Reaching a target lattice parameter c in HfSe2 (CdI2 type) by adjusting the pressure

Which pressure gives HfSe2 (CdI2 type) a lattice parameter c of 5.983 Å, within 0.020 Å? Calculations with r2SCAN+D3(BJ), carried out in VASP, settle this. No settings other than 0, 1, 2, 3 and 4 GPa can be run.

The first setting tried is 0 GPa. It gives 6.199 Å. So far the value is too high. The relevant fact is that pressure usually shortens the lattice parameters. Accordingly, 2 GPa is tried next. Its result is 5.990 Å. This result is within the tolerance. No further run is needed.